Which share of Zr replaced by Ti gives Zr4HfN5 (Immm) a lattice parameter a of 3.10 Å? The tolerance is 0.01 Å. Runs with PET-MAD-S 1.6 in UPET settle this. Each run must use one of the settings 0, 25, 50, 75 and 100 %.

The first run, at 25 %, gives 3.20 Å.

The target is lower. With one run only, the way to go is unclear. The next run is at 50 %. It gives 3.15 Å.

By a linear estimate, the target lies near 75 %. The next run uses 75 %, which is nearest. It gives 3.10 Å.

This lies within the tolerance, and the search ends.